Search over strain along [1-100] under uniaxial stress for MgZnO2 (R-3m). Goal: maximum zone-centre phonon frequency without LO shift = 533.4 cm⁻¹ within 0.5 cm⁻¹. Runs: PBEsol, VASP 6.6.1. Runs are available only at -1.6, -0.8, 0, +0.8 and +1.6 %.

Initial setting -1.6 %, result 540.6 cm⁻¹. Result of the first run is above the target. That run already sat at the limit of the range, so the search can only move one way. -0.8 % gives 537.5 cm⁻¹. A line through the last two results gives about +0.26 %. Nearest setting is 0 %, result 534.7 cm⁻¹. Continue further, to +1.6 %: 530.4 cm⁻¹. From a linear fit to the last two runs, target near +0.48 %. Closest setting +0.8 % gives 532.4 cm⁻¹. Result: no setting qualifies. Closest is +0.8 % with 532.4 cm⁻¹. The target of 533.4 cm⁻¹ lies between the values for 0 % and +0.8 %, two neighbouring settings, and interpolating linearly between them places it at about +0.45 %.

For reference, the runs in the order performed:

```
strain (%)  max. phonon at Γ, no LO shift (cm⁻¹)
-1.6                                       540.6
-0.8                                       537.5
0                                          534.7
1.6                                        530.4
0.8                                        532.4
```